### Finding the right band gap among sheets that contain gallium

To find which of 8 sheets that contain gallium has a band gap of 1.01 eV within 0.04 eV, we run PBEsol+D3(BJ) calculations in GPAW, one candidate at a time.

Earlier calculations give the mean nearest-neighbour distance of each candidate, as listed below.

```
candidate             form  mean nearest-neighbour distance (Å)
GaSe              3 layers                               2.4402
Ga2SeS        single layer                               2.3957
Ga2TeSe           2 layers                               2.4883
Ga2NCl        single layer                               2.0068
Al4Ga2Te3Se3  single layer                               2.5100
AlGa5Te3Se3   single layer                               2.4955
GaS               4 layers                               2.3363
AlGaTeSe      single layer                               2.5033
```

Looking at earlier results for sheets that contain gallium, a larger mean nearest-neighbour distance usually comes with a smaller band gap. The search makes use of this. Starting with Ga2NCl, the calculation gives 2.29 eV. Too high, so a larger mean nearest-neighbour distance is called for. The next choice is Ga2TeSe, at 2.4883 Å, and it yields 1.03 eV. It therefore matches the target of 1.01 eV, and the search is complete.